### Selection of crystals of two elements by density

The search seeks, among 13 crystals of two elements, one with a density of 8.78 g/cm³ to within 0.20 g/cm³, calculating each candidate in turn with PBE+SOC in the unnamed code. Each candidate's mean atomic mass, known in advance, is given below.

\begin{tabular}{lr}
\hline
candidate & mean atomic mass (u) \\
\hline
HfN (rock salt) & 96.25 \\
AlSn (WC type) & 72.85 \\
CdTe (rock salt) & 120.00 \\
BiTe3 (R3m) & 147.94 \\
KBr (CsCl type) & 59.50 \\
CuO (zinc blende) & 39.77 \\
PbTe (CsCl type) & 167.40 \\
Li2Se (antifluorite) & 30.95 \\
BaS (zinc blende) & 84.70 \\
GdN (rock salt) & 85.63 \\
InP (zinc blende) & 72.90 \\
NiO (rock salt) & 37.35 \\
RbBr (CsCl type) & 82.69 \\
\hline
\end{tabular}

In earlier results for crystals of two elements, those with a higher mean atomic mass mostly showed a higher density. Candidates are chosen with this in mind. Calculation begins with BaS, whose density is 3.23 g/cm³. Too low, so the search turns to a higher mean atomic mass, choosing BiTe3 (147.94 u), which gives 7.34 g/cm³. To raise the result, PbTe, with a higher mean atomic mass of 167.40 u, is calculated next: 8.67 g/cm³. This crystal is therefore the one sought, and the search ends.